The task is to find the shear strain between [100] and [010] that brings the minimum direct gap of Si11Ge (C2) to 0.85 eV within 0.01 eV. To this end, calculations were performed with r2SCAN in VASP. The runs are restricted to 0, +0.75, +1.5 and +2.25 %, and no other settings are available.

The initial run was made at 0 % and produced 0.88 eV.

The first run used the setting at one end of the range, and its value came out too high. That leaves only the settings on one side, so +0.75 % is tried next. It gives 0.85 eV. The tolerance is met, and the search is accordingly closed.